Which of 8 crystals of space group R3m has a mean nearest-neighbour distance of 2.6918 Å, within 0.0080 Å? Mean nearest-neighbour distance is calculated for one candidate at a time with PET-OMat-S in UPET. Known values of mean atomic mass for all candidates:

| candidate | mean atomic mass (u) |
|---|---|
| CdTe | 120.00 |
| HgZnTe2 | 130.29 |
| TiMoHN | 39.71 |
| CoRu3Mo3 | 92.86 |
| AlGa4Sb3As2 | 82.10 |
| CuAgBr2 | 82.81 |
| ScAuSeS | 88.24 |
| Ga5Sb3AsP | 81.98 |

Trend used for selection, valid for crystals of space group R3m: a higher mean atomic mass usually goes with a larger mean nearest-neighbour distance, according to earlier results.

The first candidate is CdTe. Its mean nearest-neighbour distance is 2.8690 Å. Above target. A candidate with a lower mean atomic mass is taken: CoRu3Mo3, mean atomic mass = 92.86 u, giving 2.6888 Å. This crystal fits the search, which ends after two runs.